**Screening films with (10-10) faces that contain sulfur for a target ionisation energy**

The aim is to find which of 14 films with (10-10) faces that contain sulfur has an ionisation energy of 4.8 eV, within 0.1 eV. The ionisation energy is calculated with HSE06@PBE in GPAW 26.7.0, one candidate at a time. The underlying structures come from a prior relaxation with PBEsol.

Earlier calculations give the band gap of each candidate, listed below.

| candidate | crystal structure | film | band gap (eV) |
|---|---|---|---|
| Zn2TeS(10-10) | – | 7 Å, S at the surface | 2.75 |
| Al6SeC3S2(10-10) | – | 10 Å, Al at the surface | 2.42 |
| Si5S2O8(10-10) | – | 7 Å, S at the surface | 2.63 |
| GaInS3(10-10) | R32 | 3.7 Å | 2.96 |
| LiGaS2(10-10) | P-3m1 | 12.2 Å | 2.33 |
| PbSnS2(10-10) | R-3m | 5.9 Å | 0.98 |
| CdS(10-10) | NiAs type | 9.9 Å | 1.42 |
| CdHgS2(10-10) | P6_3mc | 10.8 Å | 1.49 |
| Cd3Se2S(10-10) | – | 11 Å, S at the surface | 2.06 |
| Pb6SeS5(10-10) | P-3m1 | 3.6 Å | 1.49 |
| Zn4Se3S(10-10) | – | 14 Å, S at the surface | 2.77 |
| ZnS(10-10) | wurtzite | 16.4 Å | 3.48 |
| Al5InSeC3S2(10-10) | – | 10 Å, In at the surface | 1.72 |
| Zn3Te2S(10-10) | – | 11 Å, S at the surface | 2.28 |

Among films with (10-10) faces that contain sulfur, a larger band gap has mostly gone with a higher ionisation energy in earlier results. The search uses this as a guide.

The search begins with Al6SeC3S2(10-10), at 5.3 eV. To lower the result, Cd3Se2S(10-10) is chosen for its smaller band gap of 2.06 eV. It gives 6.4 eV. The result for Cd3Se2S(10-10) moved away from the target, against the rule of thumb, so the band gap does not decide alone. The search continues. Since the value exceeds the target, PbSnS2(10-10) follows, with a smaller band gap (0.98 eV) and a result of 4.8 eV. This is within tolerance of the target, 4.8 eV, so this crystal is the one sought. The search took three runs.